The question is which of 12 crystals that contain selenium has a band gap of 0.81 eV, within 0.10 eV. The band gap is calculated with HLE17 in VASP, one candidate at a time. Before these calculations, the structures had been relaxed with a different method, HSE06. For each candidate the mean atomic mass is already available:

```
candidate   structure  mean atomic mass (u)
Mg2Zn3Se4S        R3m                 59.27
Zn3Be2Se4S        R3m                 56.21
Al2Ag2SeS3         C2                 55.61
AlGaCu2Se4        I-4                 67.46
Sc2SeC            R3m                 45.22
SrAgBiSe3      P2_1/m                106.90
AlCdSbSe          R3m                 85.03
GaCdSbSe          R3m                 95.72
Zn3Hg2Se4S        R3m                 94.53
AlGaAu2Se4        I-4                100.82
InCdSbSe          R3m                106.99
Pt2SeS           P4_2                125.30
```

Looking at earlier results for crystals that contain selenium, the ones with a higher mean atomic mass mostly show a smaller band gap, so the mean atomic mass serves as a guide in the choice.

Starting with AlCdSbSe, the result is 1.17 eV.

To bring the value down, the next candidate needs a higher mean atomic mass. That is Zn3Hg2Se4S, with 94.53 u, which gives 0.78 eV.

So this crystal is the one, found after two runs.